This section determines, by MACE-MPA-0 calculations in MACE, the biaxial strain in the (010) plane that brings the volume per atom of Li4TeO5 (P-1) to 9.16 Å³ with a tolerance of 0.02 Å³. The available runs are restricted to -4.5, -3, -1.5 and 0 %.

Starting at -1.5 % yields 9.44 Å³.

The value so far is too high. Since stretching a crystal usually gives it more volume, the next setting lies on the side this indicates, and -4.5 % gives 9.15 Å³.

With this the target of 9.16 Å³ is met to within tolerance, and no further runs are needed.